### Steering the band gap of Cd3SeS2 (P3m1) with the biaxial strain in the (0001) plane

Which biaxial strain in the (0001) plane puts the band gap of Cd3SeS2 (P3m1) at 0.49 eV, allowing 0.01 eV either way? Runs with PBE+SOC in GPAW provide the answer. Before these calculations, the structures had already been relaxed with PBE. Runs were possible at a fixed set of values, namely -3, -2, -1 and 0 %.

At −1 %, the first calculation yields 0.52 eV.

The result lies above the target. A second run, at −2 %, is needed to find the direction. It yields 0.49 eV.

This meets the target closely enough, and the search ends.